Screening crystals of space group Cmmm that contain oxygen for a prescribed band gap

The aim is to find, among 11 crystals of space group Cmmm that contain oxygen, a crystal whose band gap is 3.7 eV within 0.2 eV. Each candidate is calculated in turn with r2SCAN in VASP 6.6.1.

For each candidate, the formation energy has been calculated before. These values are summarised in the table that follows.

| candidate | formation energy (eV/atom) |
|---|---|
| AlWO4 | -2.6927 |
| HfSiGeSnO8 | -2.5260 |
| SrCaZr2O6 | -3.5911 |
| CrWO6 | -1.7016 |
| Ba2SrHf3O9 | -3.7418 |
| ZrSiO4 | -3.1202 |
| Zn2SiO4 | -2.0594 |
| Ba4SnPbO8 | -2.4552 |
| SiGeSn2O8 | -2.0496 |
| Sr3Ca3V4O14 | -3.0557 |
| SrZr2PbO6 | -3.1855 |

Among crystals of space group Cmmm that contain oxygen, a higher formation energy mostly goes with a smaller band gap. This is known from earlier results. We use it to choose the next candidate.

Candidate 1 is SiGeSn2O8. Its band gap is 2.3 eV. Too low a result calls for a lower formation energy. The candidate AlWO4, at -2.6927 eV/atom, gives 0.0 eV. AlWO4 does not follow the rule of thumb, as its result moved away from the target. Other factors besides the formation energy play a role. Since the value is too low, Ba2SrHf3O9 is taken next for its lower formation energy of -3.7418 eV/atom. The result is 4.2 eV. Drawing a straight line through the last two results gives a formation energy near -3.6169 eV/atom. SrCaZr2O6, with a formation energy of -3.5911 eV/atom, is the nearest candidate left and yields 3.8 eV. This crystal is the one that was sought. Its value matches the target of 3.7 eV within the tolerance.